## Films that contain tin: locating a crystal with a chosen ionisation energy

We search 12 films that contain tin for an ionisation energy of 4.6 eV. The tolerance is 0.1 eV. Candidates are calculated one after the other with LDA in SIESTA 5.4.2. The table lists the band gap of each candidate, taken from earlier calculations.

```
candidate          crystal structure                     film  band gap (eV)
Ge2SnTe3(11-20)                    –  13 Å, Sn at the surface           0.19
GeSnO4(100)                     Cmmm                    9.8 Å           0.42
SnC(110)                 zinc blende          3.6 Å, H-capped           3.12
Zr2AuIrSn2(11-20)                R3m                    4.5 Å           0.19
GeSn2C(11-20)                   P3m1                    3.9 Å           0.25
SnO2(110)                          –   7 Å, Sn at the surface           1.40
Hf2Sn3O10(110)                     –   7 Å, Hf at the surface           1.62
ZnSnN2(11-20)                    R3m                    3.4 Å           1.16
CdSnAs2(11-20)                  R-3m                    4.0 Å           1.00
SnS(010)                        Pnma                    6.0 Å           0.68
ZnSnSb2(11-20)                   R3m                    4.4 Å           0.50
Zr2Sn3O10(110)                     –   7 Å, Zr at the surface           1.81
```

Earlier results for films that contain tin show that a larger band gap mostly goes with a higher ionisation energy. This guides the choice.

The search begins with SnS(010), which gives 5.0 eV. This is too high, so a crystal with a smaller band gap is next: GeSn2C(11-20), with 0.25 eV. It gives 4.6 eV. This is the crystal sought. In total, two runs were made.